## Adjusting share of Hf replaced by Zr to reach a target volume per atom for BaSrHf2O6 (P4/mmm)

This section determines the share of Hf replaced by Zr for which the volume per atom of BaSrHf2O6 (P4/mmm) is 14.311 Å³ within 0.020 Å³. All runs use PBEsol in VASP. Runs are available at 0, 25, 50, 75 and 100 % and at no intermediate or further settings.

The first calculation is done at 0 % and gives 14.036 Å³. With the first run at the edge of the range giving too low a value, the search could only move in one direction. 25 % was therefore used next and gave 14.130 Å³. A linear estimate from the last two results gives about 73 %. The closest setting that can be used is 75 %, and it gives 14.320 Å³. This is within the tolerance, so the search ends after three runs.